For Al2GaP3 (P3m1), the mean nearest-neighbour distance depends on the strain along [0001] under uniaxial stress. The aim is to find the setting that gives 2.368 Å within a tolerance of 0.001 Å, and r2SCAN calculations in VASP are used for this. The settings at which a calculation may be performed are restricted to -1.6, -0.8, 0, +0.8 and +1.6 %.

A starting value of 2.365 Å is obtained at 0 %.

It is known that stretching a crystal usually moves its atoms apart. With the current value too low, the setting is therefore moved to +0.8 %, and 2.368 Å is obtained.

This value is accepted, as it lies within the tolerance of the target.